### Tuning the mean nearest-neighbour distance of Si3Ge3N8 (Pm) by biaxial strain in the (001) plane

This search varies the biaxial strain in the (001) plane for Si3Ge3N8 (Pm). The target is a mean nearest-neighbour distance of 1.742 Å, give or take 0.001 Å. The calculations use PET-MAD-S 1.6+D3(BJ) in UPET 0.3.1. We can run at -3, -2, -1 and 0 %. No other settings are possible.

At -3 %, the first run yields 1.736 Å. The value so far is too low. We know that stretching a crystal usually moves its atoms apart. This points to -1 % as the next setting. It gives 1.748 Å.

By a linear estimate, the target lies at about -2.0 %. The next run is at -2 %, the nearest available setting. It yields 1.742 Å. With 1.742 Å at -2 %, the target is met after three runs.